**Searching crystals that contain indium for one with the wanted longitudinal speed of sound**

Here is the search for a longitudinal speed of sound of 4.78 km/s, within 0.10 km/s, among 11 crystals that contain indium. The longitudinal speed of sound was calculated for one candidate at a time, with GFN1-xTB in tblite 0.8.0. For guidance, the table below gives the known mean atomic mass of each candidate.

\begin{tabular}{lr}
\hline
candidate & mean atomic mass (u) \\
\hline
Al2Ga3InAs6 (C222) & 69.0 \\
In4As3P (R3m) & 89.4 \\
AlGaInP3 (Imm2) & 50.7 \\
Al8GaInP10 (Pm) & 35.5 \\
Ga3InAs2P2 (Fmm2) & 67.0 \\
GaInAs2 (P3m1) & 83.6 \\
Ga3InSbP3 (R3m) & 67.3 \\
In3AsP2 (Pmn2\_1) & 80.2 \\
InB3N4 (P-43m) & 25.4 \\
AlGa2InAsP3 (Pm) & 56.1 \\
In4As3P (P3m1) & 89.4 \\
\hline
\end{tabular}

Earlier results for crystals that contain indium show that those with a higher mean atomic mass mostly have a lower longitudinal speed of sound, and I used that to guide the choice.

The search began with In4As3P (P3m1), giving 3.79 km/s. Since the result is below the target, I picked In3AsP2, whose mean atomic mass is lower, at 80.2 u. It came out at 4.28 km/s. A linear estimate based on the last two runs points to a mean atomic mass of about 70.8 u, so I took Al2Ga3InAs6, whose mean atomic mass of 69.0 u is the nearest remaining. It gave 4.09 km/s. Al2Ga3InAs6 went the wrong way, contrary to the rule of thumb, which shows that the mean atomic mass is not the whole story. Being below the target, this pointed towards a lower mean atomic mass, so I took AlGa2InAsP3 next, with a mean atomic mass of 56.1 u, and got 5.24 km/s. Going by a straight line through the last two results, the target should lie at a mean atomic mass near 61.3 u. I chose Ga3InAs2P2 (67.0 u), the closest of those not yet tried, and got 4.80 km/s. So this is the crystal in question, and the search ended after five runs.